Setting the band gap of InAgBr2 (P-3m1) through adjustment of the biaxial strain in the (0001) plane

The aim is to find the biaxial strain in the (0001) plane at which the band gap of InAgBr2 (P-3m1) reaches 1.247 eV, to within 0.005 eV. This is answered with PBE calculations in GPAW. The set of permitted settings is limited to 0, +1.5, +3 and +4.5 %, and any run must use one of these.

At +1.5 %, the starting point, the result is 1.317 eV.

That is too high, but which way to go is not yet known from one run. A trial at +4.5 % gives 1.250 eV.

The result is within tolerance, which concludes the search.